**Screening crystals of three elements by elastic constant C12**

Here is the search for an elastic constant C12 of 166.29 GPa, within 6.00 GPa, among 12 crystals of three elements. Each candidate was calculated in turn with r2SCAN in VASP.

Here is the volume per atom for each candidate, taken from earlier calculations:

```
candidate         structure  volume per atom (Å³)
Al4Sb3P               P-43m                  27.0
TlPbBr3    cubic perovskite                  40.5
MgCdSe2               P-3m1                  21.9
HfNbC2               P4/mmm                  11.9
GaBP2                 P-4m2                  15.6
InTlSe2              I4/mcm                  28.8
Hg3PbTe4              P-43m                  38.7
KFeF3      cubic perovskite                  13.7
BaPbO3     cubic perovskite                  16.1
Ni2AgGe             Heusler                  12.9
ZrAlCu2             Heusler                  14.9
ZrCo2Si2             I4/mmm                  13.3
```

Among crystals of three elements, a larger volume per atom has mostly gone with a lower elastic constant C12 in earlier results. That steered which candidate I picked next. I started with KFeF3, which gave 49.25 GPa. To bring the value up, I chose HfNbC2, with a smaller volume per atom of 11.9 Å³, and it gave 170.45 GPa. That puts it within the tolerance, so I stopped the search with this crystal.